This section concerns the biaxial strain in the (001) plane needed for the volume per atom of NiAg2Sn (Pm) to reach 17.29 Å³, within a tolerance of 0.02 Å³. I ran PET-OMat-S calculations in UPET at successive settings. Calculations can be carried out only at the following settings: 0, +0.75, +1.5 and +2.25 %.

I began at +0.75 % and obtained 17.38 Å³. The value obtained so far was too high. Since stretching a crystal usually gives it more volume, I chose 0 % as the next setting, which gave 17.28 Å³. The result agrees with the target within the tolerance, and the search was complete after two runs. Interpolating between the runs, exactly 17.29 Å³ would be reached at about +0.075 %.